Screening films that contain nitrogen for ionisation energy

This section identifies which of 12 films that contain nitrogen has an ionisation energy of 5.1 eV, within 0.2 eV. The ionisation energy is calculated for one candidate at a time with r2SCAN in VASP 6.6.1.

Values of band gap for the candidates, obtained in earlier calculations, are collected in the table below.

| candidate | crystal structure | film | band gap (eV) |
|---|---|---|---|
| ScAl2InN4(11-20) | P3m1 | 5.0 Å | 1.31 |
| La2BiN(100) | P4/nmm | 4.8 Å | 0.94 |
| AlN(110) | zinc blende | 6.2 Å | 3.01 |
| Sr4CoCuN4(100) | C2/m | 6.2 Å | 0.21 |
| NaTaN2(11-20) | R-3m | 9.3 Å | 1.85 |
| Li4HN(001) | I4_1/a | 12.3 Å | 1.21 |
| NaNO2(010) | Imm2 | 13.5 Å | 2.27 |
| YSc4N5(100) | C2/m | 18.8 Å | 0.54 |
| Si3N4(0001) | P6_3/m | 5.9 Å | 2.78 |
| GaAlN2(010) | Cm | 7.9 Å | 2.64 |
| Al4PN3(11-20) | P3m1 | 4.9 Å | 1.87 |
| B4PN3(010) | Cm | 6.8 Å | 1.62 |

Among films that contain nitrogen, a larger band gap has in earlier results mostly gone together with a higher ionisation energy, and the selection follows this relation.

The initial calculation, for La2BiN(100), yields 3.2 eV. This is too low, so a crystal with a larger band gap is taken next: Al4PN3(11-20), whose band gap is 1.87 eV. It gives 5.2 eV. This crystal is therefore the one sought, and the search ends.